The task is to determine the pressure at which the lattice parameter a of CoRuSi2 (P4mm) reaches 3.039 Å, within 0.003 Å. This is addressed by calculations with PBE in VASP. Only the following settings can be evaluated: 0, 3, 6, 9 and 12 GPa.

An initial run is made at 0 GPa and gives 3.082 Å. At this stage the result is too high. It is known that pressure usually shortens the lattice parameters. The search therefore moves to 6 GPa, where the value is 3.053 Å.

Using a linear estimate from the last two runs, the target lies at about 8.9 GPa. The nearest available setting, 9 GPa, gives 3.040 Å. This satisfies the tolerance, and the search is concluded.